# Screening crystals that contain hafnium by refractive index

Among 11 crystals that contain hafnium, which one reaches a refractive index of 1.96, to within 0.05? Candidates are calculated one by one with LDA in the unnamed code.

The following table shows the band gap of the candidates, as obtained in earlier calculations.

\begin{tabular}{lr}
\hline
candidate & band gap (eV) \\
\hline
HfSnO4 (F-43m) & 3.81 \\
CaHfF6 (Fm-3m) & 7.37 \\
HfTiO4 (P4/mmm) & 1.34 \\
Ba2HfTiO6 (Fm-3m) & 2.51 \\
HfSi5N8 (I-4) & 3.39 \\
HfTiO4 (F-43m) & 4.11 \\
HfO2 (P3\_121) & 4.33 \\
HfO2 (P4\_2/nmc) & 4.48 \\
HfGeO4 (F-43m) & 4.54 \\
Hf5GeN8 (I-4) & 1.63 \\
ZrHfO4 (P4/mmm) & 3.30 \\
\hline
\end{tabular}

Earlier results for crystals that contain hafnium show that those with a larger band gap mostly have a lower refractive index. This guides the choice of the next candidate. The first candidate is HfTiO4 (P4/mmm), and its refractive index comes out as 2.77. Since the value is too high, a larger band gap is needed. HfSnO4 has 3.81 eV and gives 1.52. The last two results, on a straight line, call for a band gap near 2.94 eV. ZrHfO4 comes closest with 3.30 eV and gives 2.37. A linear estimate from the last two results gives a band gap of about 3.55 eV. The closest remaining candidate is HfSi5N8 (3.39 eV). Its result is 2.30. Summary after four runs: the search found no crystal. With 1.96 as the target, the search rule and the results in hand place the wanted band gap between 3.39 eV and 3.81 eV, and no remaining candidate has a value there. The closest result was 2.30, for HfSi5N8.